**Finding the biaxial strain in the (001) plane that gives SiGe3Sn2N8 (C2) the minimum direct gap we want**

We want to find the biaxial strain in the (001) plane at which SiGe3Sn2N8 (C2) has a minimum direct gap of 0.91 eV, give or take 0.02 eV. To get there, we run PBE in VASP 6.6.1. The runs are limited to 0, +1.2, +2.4 and +3.6 %, with nothing in between.

First try: 0 %, which gives 1.17 eV. Here the first run already used the outermost setting and landed too high. With only one side left to try, we take +1.2 %, and the result is 1.07 eV. A linear estimate based on the last two runs says about +3.1 %. The nearest setting we have is +3.6 %, giving 0.73 eV. A straight line through the last two runs hits the target at about +2.3 %. The nearest setting we can use is +2.4 %, which gives 0.91 eV. That lands inside the tolerance around the target of 0.91 eV, so we stop.